**Reaching a set density in PbF2 (fluorite) by changing the share of Pb replaced by Hg**

Target: a density of 9.3 g/cm³ for PbF2 (fluorite), with a tolerance of 0.1 g/cm³. We vary the share of Pb replaced by Hg and calculate each case with PBEsol in VASP 6.6.1. Only 0, 25, 50, 75 and 100 % are possible settings for a run here.

The first run, at 75 %, gives 9.0 g/cm³. Too low, and with a single point the direction is unclear. A second run at 50 % gives 8.6 g/cm³. Fit a straight line to the last two results and the target lands at roughly 94 %. At 100 %, the nearest setting, we get 9.3 g/cm³. That lands within the tolerance around the target 9.3 g/cm³, and we stop.